Searching films with (110) faces that contain arsenic for a given surface energy

The task is to find, among 11 films with (110) faces that contain arsenic, a crystal with a surface energy of 0.747 J/m² within 0.040 J/m². We use r2SCAN in GPAW and treat the candidates one by one. Earlier calculations give the mean nearest-neighbour distance of each candidate, as the following table lists.

```
candidate	crystal structure	film	mean nearest-neighbour distance (Å)
BAs(110)	zinc blende	15.2 Å	2.0504
TaAsP(110)	C2/m	12.3 Å	2.5376
GaAs(110)	zinc blende	10.2 Å	2.4426
MgSnAs2(110)	I-42d	6.5 Å	2.5747
BSi2As(110)	I-42d	9.0 Å	2.0572
TiRhAs(110)	half-Heusler	10.3 Å	2.4745
InAs(110)	zinc blende	6.5 Å	2.6297
LiMgAs(110)	half-Heusler	8.8 Å	2.6101
NbAs2(110)	C2/m	9.3 Å	2.5915
BeSiAs2(110)	I-42d	11.3 Å	2.2653
AlAs(110)	zinc blende	10.0 Å	2.4393
```

The choice of the next candidate follows a trend seen in earlier results for films with (110) faces that contain arsenic: a larger mean nearest-neighbour distance mostly comes with a lower surface energy. For TiRhAs(110), our first candidate, the calculation yields 1.820 J/m². The value lies above the target. We therefore choose InAs(110), with a larger mean nearest-neighbour distance of 2.6297 Å, and obtain 0.619 J/m². A linear estimate from the last two results places the target near a mean nearest-neighbour distance of 2.6132 Å. We take LiMgAs(110), the closest of those left at 2.6101 Å, and obtain 0.740 J/m². This crystal matches the target 0.747 J/m² and ends the search after three runs.